# Finding the biaxial strain in the (010) plane that gives Ga2InSbP2 (Imm2) a chosen volume per atom

The volume per atom of Ga2InSbP2 (Imm2) is to be brought to 24.347 Å³, within 0.030 Å³, by varying the biaxial strain in the (010) plane. Each run is a PBEsol calculation in VASP 6.6.1. Runs are possible only at the following settings: 0, +0.5, +1 and +1.5 %.

First run: +1 %, giving 24.605 Å³. +0.5 % is chosen next, because the value is too high and stretching a crystal usually gives it more volume. It gives 24.429 Å³. The last step went the right way but not far enough. The next run, at 0 %, gives 24.256 Å³. The search ends without a match. Between 0 % and +0.5 % the result passes through 24.347 Å³, but neither run falls within the tolerance. +0.5 % comes closest with 24.429 Å³, and a straight line between the two results suggests about +0.26 %.